Here's a search through 9 crystals that contain selenium for an effective hole mass of 0.38 mₑ (tolerance 0.04 mₑ). Each effective hole mass is a PBE+D3(BJ) calculation in VASP, done one candidate at a time. From earlier calculations we already know the minimum direct gap of every candidate:

```
candidate           minimum direct gap (eV)
WMo3Se8 (Imm2)                        1.153
WMo2Se6 (Cm)                          1.370
K4SrSe2F2 (P4/mmm)                    1.310
Sb4Se3S3 (Pmc2_1)                     0.943
GeSn3SeS7 (P3m1)                      0.740
In8Se7S (P3m1)                        0.316
Zr3Se2S4 (C2/m)                       0.743
Sn5Se3S7 (P3m1)                       0.864
As2Se3S11 (P-1)                       0.885
```

For crystals that contain selenium, earlier results suggest that those with a larger minimum direct gap mostly have a larger effective hole mass too. That helps narrow down which candidate to try.

First up: As2Se3S11, with an effective hole mass of 1.31 mₑ.

Since the result is above the target, I picked a crystal with a smaller minimum direct gap, In8Se7S with 0.316 eV, and got 0.11 mₑ.

That's below the target. Next is GeSn3SeS7, whose minimum direct gap is larger at 0.740 eV, and it gives 0.83 mₑ.

After three runs, I have to report that the search came up empty. The results and the search rule both point to a minimum direct gap somewhere between 0.316 eV and 0.740 eV, and there's no untried candidate in that interval. In8Se7S's value of 0.11 mₑ was the nearest we got.